Candidates from a set of 13 crystals that contain manganese are calculated one at a time with PBE in VASP 6.6.1, until one shows a volume per atom of 13.66 Å³ within 0.40 Å³.

Each candidate's mean atomic mass, known in advance, appears in the table below.

| candidate | mean atomic mass (u) |
|---|---|
| Y6MnCoSn (Immm) | 85 |
| ErMg2Mn6Ni3 (P-1) | 60 |
| Tb2Mn14Ga3C2 (P-1) | 63 |
| TmMnB4 (Pbam) | 45 |
| YMnNi2Pb2 (Amm2) | 113 |
| MnFe6Co (Pmm2) | 56 |
| HfMnCuP (I4_1/amd) | 82 |
| Mn2ZnPt (P4/mmm) | 93 |
| Mn6ZnGe (P4/mmm) | 58 |
| Sr2Mn3P4 (Ibam) | 52 |
| MnCuO2 (P-1) | 38 |
| Mn2GaAg4Si (R-3m) | 80 |
| PrErMn4Co13 (Cm) | 68 |

In earlier results for crystals that contain manganese, the volume per atom is mostly larger where the mean atomic mass is higher. This guides which candidate we examine next.

We start with ErMg2Mn6Ni3, whose volume per atom comes out at 14.54 Å³.

The value exceeds the target, and we choose MnFe6Co, whose mean atomic mass is lower at 56 u. It gives 10.23 Å³.

Since the result is too low, the next candidate has a higher mean atomic mass. For Mn6ZnGe (58 u), we obtain 12.08 Å³.

Search terminated without result. From the results so far and the search rule, the sought crystal should have a mean atomic mass between 58 u and 60 u. None of the untried candidates falls in this interval. Closest value obtained: 14.54 Å³, for ErMg2Mn6Ni3.